At which pressure does the volume per atom of ZrTiO4 (P-4m2) come to 10.382 Å³, within 0.020 Å³? This question is addressed by PBE calculations performed with SIESTA. No settings other than 0, 2, 4, 6 and 8 GPa were included in the calculations.

Starting at 2 GPa, we obtain 10.747 Å³.

The result to date is too high. It is established that pressure lowers the volume per atom, so the search continues with 6 GPa, for which a value of 10.500 Å³ is obtained.

From a linear estimate through the last two points, the target should lie at roughly 7.9 GPa. At 8 GPa, the closest available setting, we obtain 10.389 Å³.

As this matches 10.382 Å³ within the tolerance, the procedure is complete after three runs.

The table below collects every run reported here, in the sequence in which it was performed.

```
pressure (GPa)  volume per atom (Å³)
2                             10.747
6                             10.500
8                             10.389
```